The aim is the biaxial strain in the plane normal to [001] that brings the volume per atom of Cr2C (P4/nmm) to 9.17 Å³ within 0.01 Å³. The calculations use PBE in the unnamed plane-wave code. Calculations are available only at -1.71, -1.24, -0.23 and 0 %.

At 0 %, the first calculation yields 9.20 Å³.

The value so far is too high. Since stretching a crystal usually gives it more volume, the next run used -0.23 %, which gave 9.17 Å³.

The result meets the target of 9.17 Å³ within the tolerance, ending the search after two runs.